### Tuning the in-plane stress of BP (zinc blende) by biaxial strain in the (001) plane

The target is an in-plane stress of 4.62 GPa for BP (zinc blende), with an accepted deviation of 1.00 GPa. The required biaxial strain in the (001) plane is found from a series of GFN1-xTB calculations in tblite. Runs are restricted to the settings -3, -1.5, +1.5 and +3 %.

The first run is made at −3 % and gives −11.36 GPa.
The next setting is −1.5 %, since the value so far is too low and more stretching needs more tensile stress. The run with −1.5 % returns −5.37 GPa.
From a linear estimate based on the last two results, the target is expected near +1.0 %. The closest setting that can be used is +1.5 %, where 4.86 GPa is obtained.
The search therefore ends, the target of 4.62 GPa having been reached within the tolerance after three runs.